# Searching crystals that contain boron for a target shear modulus

The question is which of 11 crystals that contain boron has a shear modulus of 110 GPa, within 9 GPa. We calculate the shear modulus one candidate at a time with PET-MAD-S 1.6 in UPET 0.3.1. From earlier calculations, the candidates have the following values of volume per atom:

| candidate | structure | volume per atom (Å³) |
|---|---|---|
| GaB5P6 | P31m | 12.877 |
| InB3Sb4 | Pm | 21.625 |
| AlB4P5 | R3m | 13.124 |
| CdSiB4 | Pmmm | 10.168 |
| AlB4N5 | R3m | 6.759 |
| NaBCl4 | Cmcm | 23.920 |
| Mg6AlB3S12 | Pm | 18.976 |
| GaB6Sb2As5 | R3m | 16.155 |
| Al3B2Sb3As2 | R3m | 22.520 |
| AlGa2BP4 | Pm | 18.013 |
| B4PN3 | P3m1 | 7.133 |

Earlier results for crystals that contain boron show that a larger volume per atom mostly goes with a lower shear modulus. We use that to guide the choice. We start with Mg6AlB3S12. Its shear modulus is 28 GPa. We fell short, so the next pick has a smaller volume per atom. That is GaB5P6, with 12.877 Å³, giving 126 GPa. From the last two runs, a linear estimate suggests a volume per atom near 13.873 Å³. AlB4P5 is closest among the rest at 13.124 Å³, and it comes out at 107 GPa. This crystal fits the requirement, which wraps up the search after three runs.